The aim is to find the thickness of a hydrogen-capped film with (110) faces that brings the electron affinity of SiC (zinc blende) to 3.27 eV, within 0.03 eV. This is done by a sequence of calculations with PBE in GPAW 26.7.0. The settings open to calculation are restricted to 6.2, 9.3, 12.4 and 15.5 Å.

A value of 2.71 eV results from the first run, at 6.2 Å.

The first run was made at the outermost setting available, and the value it gave lies below the target. Only settings on one side therefore remain, and the next run is made at 12.4 Å, which gives 3.25 eV. This is within the tolerance, and the search ends.